Calculations with rVV10 in VASP serve to find the share of S replaced by Se that brings the mean nearest-neighbour distance of SiS2 (CdI2 type) to 2.34 Å, to within 0.01 Å. Calculations are available only at 0, 25, 50, 87.5 and 100 %, so the answer must be chosen from these settings.

In the first run, at 87.5 %, the value obtained is 2.46 Å. The value is above the target. As a single point gives no direction, the next run is at 50 %, which yields 2.40 Å.

A further step in the same direction, to 25 %, gives 2.37 Å, the last one having fallen short of the target. Moving on in the same direction to 0 % gives 2.34 Å, since the previous step had not gone far enough. The result is within the tolerance, which ends the search after four runs.